Finding the biaxial strain in the (010) plane that gives KAg3Se2 (C2/m) a chosen volume per atom

The aim is to find the biaxial strain in the (010) plane at which KAg3Se2 (C2/m) has a volume per atom of 23.57 Å³, within 0.04 Å³. Method: PBEsol in VASP 6.6.1. The search is limited to 0, +0.8, +1.6 and +2.4 %, as runs at other settings are not possible.

The first run, at 0 %, gives 23.08 Å³. +0.8 % comes next, because stretching a crystal usually gives it more volume and the value so far is too low. It gives 23.31 Å³.

A straight line through the two latest runs points to about +1.70 %. The run at +1.6 %, closest to it, gives 23.56 Å³. This meets the target of 23.57 Å³ within the tolerance, and the search ends after three runs.